### Which of the gallium-doped crystals that contain oxygen comes closest to a target change in volume per atom?

Problem: among 9 gallium-doped crystals that contain oxygen, find one with a change in volume per atom within 0.20 % of 3.94 %. Method: MACE-MPA-0, in MACE 0.3.16, calculating one candidate after another. From earlier calculations we already know the distance to the site's neighbours of every candidate. These values are collected in the following table.

```
candidate,crystal structure,defect,mean distance to neighbours (Å)
Zr2HfSiO8,I-4,"Ga-doped, cell of 48 atoms",1.8695
AlCuO2,P6_3/mmc,"Ga-doped, cell of 32 atoms",1.9958
Sr2HfTiO6,I4/m,"Ga-doped, cell of 40 atoms",2.0150
HfGe2SnO8,I-4,"Ga-doped, cell of 48 atoms",1.8863
TiSiO4,P321,"Ga-doped, cell of 36 atoms",1.8345
ZrHfO4,I-4m2,"Ga-doped, cell of 30 atoms",2.0516
MgZnSn4O10,Amm2,"Ga-doped, cell of 48 atoms",2.0680
MgCdSn2O6,R3,"Ga-doped, cell of 40 atoms",2.0556
ZrHfSi2O8,I-4,"Ga-doped, cell of 24 atoms",1.8700
```

Since earlier results for gallium-doped crystals that contain oxygen show the change in volume per atom mostly falling as the distance to the site's neighbours rises, we choose candidates with this in mind.

The first candidate is Ga-doped MgZnSn4O10, and its change in volume per atom comes out as −1.00 %. Since the value is too low, we look for a smaller distance to the site's neighbours. Ga-doped TiSiO4, at 1.8345 Å, gives 4.52 %. Drawing a straight line through the last two points, we expect the target near a distance to the site's neighbours of 1.8590 Å. The closest remaining candidate is Ga-doped Zr2HfSiO8, at 1.8695 Å, which yields 2.17 %. Let us take stock. The rule behind the search, applied to the results we have, says the wanted crystal should have a distance to the site's neighbours from 1.8345 Å to 1.8695 Å. Checking the untried candidates shows that none has a value there. The search therefore finishes without a match, and the closest result is still Ga-doped TiSiO4's, at 4.52 %.